**Search for the biaxial strain in the (0001) plane that gives GaBP2 (P3m1) the wanted maximum zone-centre phonon frequency without LO shift**

The aim is to find the biaxial strain in the (0001) plane at which GaBP2 (P3m1) has a maximum zone-centre phonon frequency without LO shift of 709.5 cm⁻¹ (within 0.6 cm⁻¹), using PBE+D3(BJ) calculations carried out with GPAW 26.7.0. Only the settings -1.6, -0.8, 0, +0.8 and +1.6 % were accessible in the calculations.

At -1.6 %, the initial value is 718.1 cm⁻¹. Here the opening run sat at a limit of the range and came out too high. The search therefore turns to the remaining side, where -0.8 % gives 715.4 cm⁻¹. A straight line through the last two runs reaches the target at about +0.95 %. The nearest available setting is +0.8 %, which gives 709.4 cm⁻¹. Since this is within the tolerance, no further runs are needed, and the search is complete after three runs.